# Locating a chosen minimum direct gap among crystals of two elements

The search concerns 13 crystals of two elements, and the goal is a minimum direct gap of 3.5 eV, within 0.2 eV. With r2SCANh in VASP 6.6.1, the candidates are calculated one at a time. Relaxation of the crystal structures had been carried out with HSE06 before the present calculations. The following table gives the mean atomic mass, known already, for all candidates.

```
candidate  structure  mean atomic mass (u)
SiGe          P6_3mc                  50.4
ZnTe          P6_422                  96.5
SiSn          P6_3mc                  73.4
In3Ru       P4_2/mnm                 111.4
In3Os       P4_2/mnm                 133.7
CdTe        wurtzite                 120.0
ZrO2          Pca2_1                  41.1
ZnO         wurtzite                  40.7
BeO         P4_2/mnm                  12.5
AlN        rock salt                  20.5
SiC           P6_3mc                  20.0
Mg2C3           Pnnm                  16.9
In2S3           R-3c                  65.2
```

Among crystals of two elements, a higher mean atomic mass has mostly gone together with a smaller minimum direct gap in earlier results, and the search makes use of this.

The search starts with In2S3. Its minimum direct gap is 1.9 eV.

Since the value falls short of the target, the search moves to ZnO, whose mean atomic mass of 40.7 u is lower. Its result is 2.1 eV.

The result lies below the target. The next candidate therefore has a lower mean atomic mass, namely Mg2C3 at 16.9 u, and gives 3.6 eV.

With this result inside the tolerance, the search among the crystals stops here.